Among 9 crystals of space group R32, we look for a maximum zone-centre phonon frequency without LO shift of 716.06 cm⁻¹ within 30.00 cm⁻¹, computing each candidate with SevenNet-l3i5 in SevenNet.

We take the mean nearest-neighbour distance of each candidate from earlier calculations and collect it in the table below.

| candidate | mean nearest-neighbour distance (Å) |
|---|---|
| RbHg2BO3F2 | 1.92 |
| La3AlO6 | 2.15 |
| Mg3S2 | 2.66 |
| IrRu5 | 2.67 |
| RbLiTa2O6 | 2.14 |
| BaSc2NbO6 | 2.04 |
| LaAl2InO6 | 1.99 |
| CaHfRu2O6 | 2.03 |
| SrLaSn2O6 | 2.21 |

Among crystals of space group R32, a larger mean nearest-neighbour distance has mostly gone together with a lower maximum zone-centre phonon frequency without LO shift in earlier results, and the search makes use of this.

For Mg3S2, the first candidate, we obtain a maximum zone-centre phonon frequency without LO shift of 250.31 cm⁻¹.

The result lies below the target. We move to a smaller mean nearest-neighbour distance and choose SrLaSn2O6 (2.21 Å), which yields 439.93 cm⁻¹.

This is too low, so we take a crystal with a smaller mean nearest-neighbour distance next: LaAl2InO6, whose mean nearest-neighbour distance is 1.99 Å. It gives 726.01 cm⁻¹.

With its value inside the tolerance around the target of 716.06 cm⁻¹, this crystal completes the search after three runs.